Which of the crystals that contain mercury has the required Debye temperature

We searched 13 crystals that contain mercury for a Debye temperature of 146 K (tolerance 3 K), calculating one candidate after another with PBEsol in the unnamed code.

The table lists the known mean atomic mass of every candidate.

| candidate | structure | mean atomic mass (u) |
|---|---|---|
| Ga2HgTe4 | I-42m | 121 |
| Mg2ZnHgTe2S2 | Fmm2 | 79 |
| Hg4Te2SeS | P3m1 | 146 |
| Mg3Hg3Te4Se2 | P3m1 | 112 |
| ZnHgSe2 | Pmn2_1 | 106 |
| Cd4Hg2SeS5 | P3m1 | 91 |
| Zn2HgTe3 | P6_3mc | 119 |
| MgCdHg3S5 | Imm2 | 90 |
| MgCd2HgSe4 | I-42m | 96 |
| Zn3Hg2Se5 | Imm2 | 99 |
| CaHgO2 | R-3m | 68 |
| Cd3HgSe3S | R3m | 101 |
| MgCd2HgTe4 | I-4 | 120 |

The choice is guided by earlier results for crystals that contain mercury: in these, a higher mean atomic mass usually comes with a lower Debye temperature.

The search starts with Cd3HgSe3S, giving 177 K. Above the target, hence a higher mean atomic mass: Ga2HgTe4, with 121 u, gives 168 K. That is too high, so next is a crystal with a higher mean atomic mass: Hg4Te2SeS, at 146 u. It gives 140 K. No crystal was found. On the evidence gathered and the rule steering the search, the mean atomic mass ought to lie between 121 u and 146 u, and no untried candidate has a mean atomic mass in that range. The best result was Hg4Te2SeS's, at 140 K.